### Memo: biaxial strain in the (0001) plane needed to reach a target band gap for Al3AsP2 (P3m1)

The task is to locate the biaxial strain in the (0001) plane at which Al3AsP2 (P3m1) reaches a band gap of 1.445 eV, with a tolerance of 0.010 eV. Calculations were done with r2SCAN in GPAW. Runs are available only at -2.4, -1.6, -0.8 and 0 %.

Run 1 was made at -1.6 % and gave 1.546 eV. That is too high, and one run does not show which way to go. A second run at -0.8 % gives 1.637 eV.

A straight line through the last two runs reaches the target at about -2.49 %. The nearest available setting is -2.4 %, which gives 1.441 eV. That is within tolerance of the target, so the search stops here.